**Finding the biaxial strain in the (0001) plane that gives NaScO2 (R-3m) a chosen density**

My aim was to find the biaxial strain in the (0001) plane for which the density of NaScO2 (R-3m) comes to 3.372 g/cm³ with an accuracy of 0.010 g/cm³. I did this with PW91 in VASP. Runs were possible only at -1, 0, +1 and +2 %, so I had to choose from these values.

At 0 %, where I began, the value came out as 3.458 g/cm³. The value so far was too high. Since stretching a crystal usually lowers its density, I moved to +2 %, which gave 3.352 g/cm³. Between 0 % and +2 % the result passes the target, so I ran +1 % next. This gave 3.404 g/cm³. My search ended without a suitable setting. The target of 3.372 g/cm³ falls between the results of +1 % and +2 %, and since these are neighbours, there is nothing in between to try. The closest result is 3.352 g/cm³, for +2 %. Interpolating linearly, I would expect the target at about +1.6 %.